The share of Si replaced by Sn at which the band gap of SiO2 (P6_3/mmc) reaches 2.76 eV, within 0.20 eV, was sought by calculations at the EV93 level with VASP. All structures had been relaxed previously, using HSE06. No runs can be carried out except at 0, 25, 50, 75 and 100 %.

The starting point was 75 %, for which 2.31 eV was found. With the value below the target and only one run available, a second point was required. At 50 %, 3.33 eV was obtained. No setting is found that meets the tolerance. The results for the neighbouring settings 50 % and 75 % enclose the target of 2.76 eV without reaching it closely enough. The best result, 2.31 eV, is recorded for 75 %. Linear interpolation gives about 64 % as the point where the target would be met.